## Finding the pressure at which YCd4SbO4 (P4/mmm) reaches a target mean nearest-neighbour distance

At which pressure does the mean nearest-neighbour distance of YCd4SbO4 (P4/mmm) reach 2.3307 Å, within 0.0020 Å? This question is answered by calculations with PBE in VASP. Each run must use one of the following settings: 0, 2.5, 5 and 7.5 GPa.

A first calculation is made at 0 GPa. The result is 2.3465 Å.

It is known that pressure usually brings the atoms closer together. With the present value too high, the search therefore continues with 2.5 GPa, and the result is 2.3315 Å.

The target of 2.3307 Å is reached at 2.5 GPa, with 2.3315 Å, after two runs in total.